Among 13 crystals that contain sulfur, one with a band gap of 0.94 eV (within 0.10 eV) is sought. Candidates are calculated one after the other with WC in GPAW. Prior to these calculations, the geometries were relaxed using another method, r2SCAN.

For each candidate, the mean atomic mass is already available:

```
candidate   structure  mean atomic mass (u)
CuS            P6_3mc                 47.80
AlGa3Cd2S8         C2                 51.25
CdS            P6_3mc                 72.23
Cu2HgGeS4       I-42m                 66.07
CuBSeS            P-4                 46.35
Mg2SeS            R3m                 39.91
AlGaAg2S4         I-4                 55.09
Ga2S3              Cc                 47.13
KCSN             Pbcm                 24.29
CoAsS          Pca2_1                 55.30
MgHg2S3          P3m1                 86.94
AgGaS2           P3m1                 60.43
Ge3SnS8            C2                 49.42
```

Earlier results for crystals that contain sulfur indicate that those with a higher mean atomic mass mostly have a smaller band gap, and the choice was guided by this.

Starting with Mg2SeS, a value of 2.51 eV is found. As the result is above the target, AgGaS2 was chosen next for its higher mean atomic mass (60.43 u). This gives 0.78 eV. From a straight line through the two most recent results, a mean atomic mass of about 58.53 u is expected to meet the target. CoAsS, with 55.30 u, is nearest among those left and yields 0.86 eV. The search therefore stops here, since this is the crystal that was sought.